To locate the pressure that brings the change in volume per atom of AlBiO3 (cubic perovskite) to −0.890 % (tolerance 0.100 %), we carried out a series of PET-MAD-S 1.6 calculations with UPET. Calculations are available only at the following settings: 2, 4, 6 and 8 GPa.

The search started at 4 GPa with a result of −1.841 %.

This is too low, and since the direction of change is not yet known, a second run was made at 2 GPa. It gives −0.943 %. With the target of −0.890 % reproduced within the tolerance, the search is complete.